Screening crystals of space group Pm-3 for a given density of states near the Fermi level

Using VASP 6.6.1 with AM05, we calculate the density of states near the Fermi level of 11 crystals of space group Pm-3 one at a time, until one reaches 0.84 states/eV per atom within 0.03 states/eV per atom. The following table gives the volume per atom for each candidate, as obtained in earlier calculations.

| candidate | volume per atom (Å³) |
|---|---|
| V6OsGe | 13.12 |
| Ta6RhIr | 16.63 |
| RhIrW6 | 15.05 |
| Nb6GaPb | 17.87 |
| Nb6GaSn | 17.63 |
| Nb6AlGa | 17.03 |
| V6SiGe | 12.79 |
| RhIrMo6 | 14.91 |
| V6FeGe | 12.54 |
| V6RuGe | 13.05 |
| Nb6GaPt | 16.96 |

In earlier results for crystals of space group Pm-3, crystals whose volume per atom is larger mostly have a density of states near the Fermi level that is higher. This gives us a reasonable order in which to try the candidates.

Our starting candidate is Nb6AlGa. Its density of states near the Fermi level turns out to be 1.48 states/eV per atom. That lies above the target, so we look for a smaller volume per atom. The choice is V6OsGe, whose volume per atom is 13.12 Å³, and the result is 0.82 states/eV per atom. Since this falls within the tolerance, this crystal is the answer, found after two runs.